We want to find the strain along [001] under uniaxial stress at which Ta7WSi2C6 (Cm) has a volume per atom of 12.63 Å³, give or take 0.01 Å³. The runs use MACE-MPA-0 in MACE 0.3.16. Only the settings -1.6, -0.8, 0, +0.8 and +1.6 % can be computed, and the search is restricted to these values.

At 0 %, the first calculation gives 12.59 Å³.

The result so far is too low, and stretching a crystal usually gives it more volume. On that basis the search continues with +0.8 %, which returns 12.63 Å³. The result lies within the tolerance, which completes the search after two runs.